## The effective electron mass of crystals of space group P3m1 and the search for a match

We want a crystal with an effective electron mass of 0.352 mₑ, to within 0.030 mₑ, from a list of 9 crystals of space group P3m1. The calculations, with r2SCAN in the unnamed code, go one candidate at a time. The atomic positions and cell shapes come from an earlier relaxation with PBEsol, a different method from the one used for the values themselves. For each of the candidates, the band gap is known from previous calculations:

```
candidate    band gap (eV)
CdZnS2               1.827
ZnCdTe2              1.357
ZnCd7Te8             1.347
ZrSiSn2O8            3.600
TiSiSn2O8            3.727
AlGa2BN4             3.345
ScAl2Ga3As6          1.171
GaAlN2               3.214
HfSiSn2O8            3.527
```

The choice of candidates is guided by what earlier results show for crystals of space group P3m1: a larger band gap usually comes with a larger effective electron mass.

1. The first candidate is HfSiSn2O8, whose effective electron mass comes out at 0.696 mₑ.
2. The result is above the target. Turning to a crystal with a smaller band gap, we pick CdZnS2 (1.827 eV) and get 0.188 mₑ.
3. Too low, so we move to a larger band gap. The choice is GaAlN2, whose band gap is 3.214 eV, and its result is 0.254 mₑ.
4. To bring the value up toward the target, we take AlGa2BN4, with a larger band gap of 3.345 eV. Its result is 0.305 mₑ.

That is where the search ends without a match. Judging by the results so far and the rule that guided the search, the crystal we are after should have a band gap between 3.345 eV and 3.527 eV, yet none of the candidates not yet tried falls in that range. The closest result, 0.305 mₑ, came from AlGa2BN4.